Which of 12 zinc-doped crystals has a substitution energy of 1.618 eV, within 0.090 eV? The substitution energy is calculated with PET-OMat-S in UPET 0.3.1, one candidate at a time. Values of distance to the site's neighbours for the candidates, taken from earlier calculations:

```
candidate   crystal structure                      defect  mean distance to neighbours (Å)
Al2SbP                  P-4m2  Zn-doped, cell of 32 atoms                             2.53
NbPt4MoSi6                 Pm  Zn-doped, cell of 24 atoms                             2.57
Si3N4                    P31c  Zn-doped, cell of 28 atoms                             1.94
Cu2HgSiTe4              I-42m  Zn-doped, cell of 40 atoms                             2.71
CoNiSi4                  R-3m  Zn-doped, cell of 24 atoms                             2.57
Mo5SiB2                I4/mcm  Zn-doped, cell of 32 atoms                             2.64
FeCo                CsCl type  Zn-doped, cell of 32 atoms                             2.50
Mg3TeS2                  P3m1  Zn-doped, cell of 24 atoms                             2.56
Al6Ag                    C2/m  Zn-doped, cell of 28 atoms                             2.85
Ti2MnOs               Heusler  Zn-doped, cell of 32 atoms                             2.70
Li6CoCl8                Fm-3m  Zn-doped, cell of 30 atoms                             2.49
ScAlGa2O6                  R3  Zn-doped, cell of 40 atoms                             2.14
```

The choice is guided by earlier results for zinc-doped crystals: where the distance to the site's neighbours is larger, the substitution energy is mostly lower.

1. Starting with Zn-doped ScAlGa2O6 gives 2.157 eV.
2. Since the value is too high, the search moves to a larger distance to the site's neighbours: Zn-doped Li6CoCl8 (2.49 Å), giving 2.291 eV.
3. With Zn-doped Li6CoCl8, the result moves away from the target despite its distance to the site's neighbours. The search proceeds. To bring the value down, Zn-doped NbPt4MoSi6 with a larger distance to the site's neighbours (2.57 Å) is calculated next: 1.665 eV.

The value falls inside the tolerance, so the search stops with this crystal.